Problem: at which strain along [1-100] under uniaxial stress does the mean nearest-neighbour distance of ZnCoTe2 (R3m) reach 2.5055 Å, to within 0.0008 Å? We answer this with PBEsol calculations in VASP. Keep in mind that calculations are available only at -3, -1.5, 0, +1.5 and +3 %, so the answer has to be one of these settings.

A first run at 0 % gives 2.5026 Å. So far the result is too low. Recall that stretching a crystal usually moves its atoms apart. Following that, we try +3 % next and obtain 2.5078 Å.

A straight line through the last two runs reaches the target at about +1.7 %. The nearest available setting is +1.5 %, which gives 2.5050 Å. The result lies within the tolerance, and we are done.